For 11 crystals that contain indium, the minimum direct gap is computed candidate by candidate with PBE+D3 in GPAW until one reaches 0.227 eV within 0.040 eV.

For guidance, the already known mean atomic mass of the candidates is tabulated below.

| candidate | structure | mean atomic mass (u) |
|---|---|---|
| AlIn3N4 | P3m1 | 53.4 |
| InAlN2 | P3m1 | 42.5 |
| Al3InAs4 | P-43m | 61.9 |
| In2SeS | P-3m1 | 85.2 |
| GaInP2 | P-4m2 | 61.6 |
| AlInO3 | R32 | 38.0 |
| AlGa2InAs4 | Pm | 72.6 |
| InP | zinc blende | 72.9 |
| InS | P6_3/mmc | 73.4 |
| InTe | P6_3/mmc | 121.2 |
| GaInSeS | R3m | 73.9 |

The selection is guided by earlier results for crystals that contain indium: in these, the minimum direct gap mostly falls as the mean atomic mass rises.

The first candidate, GaInP2, gives a minimum direct gap of 0.866 eV.

Since the result is too high, the next candidate has a higher mean atomic mass. In2SeS, with 85.2 u, gives 0.516 eV.

This is above the target, so the next candidate has a higher mean atomic mass: InTe, with a mean atomic mass of 121.2 u. It gives 0.220 eV.

With this result, the crystal matching the target of 0.227 eV is found.